To answer at which biaxial strain in its plane the band gap of BiSbTe3 (single layer) reaches 0.76 eV within 0.01 eV, runs with PBE in FLEUR are carried out. Prior to the calculations reported here, each structure was relaxed with PBEsol. Within this work, runs are possible at 0, +0.8, +1.6 and +3.2 % and at no other settings.

First, +1.6 % is tried, giving 0.66 eV. Since the value is too low and one run alone cannot show the direction, a second run follows at 0 %, giving 0.80 eV. According to a linear estimate from the last two runs, the target lies near +0.46 %. The closest available setting, +0.8 %, gives 0.73 eV. Between the neighbouring settings 0 % and +0.8 %, the results bracket the target of 0.76 eV without either falling inside the tolerance. The search therefore finds no suitable setting. Closest is +0.8 %, which gives 0.73 eV, and a straight line between the two results meets the target at about +0.46 %.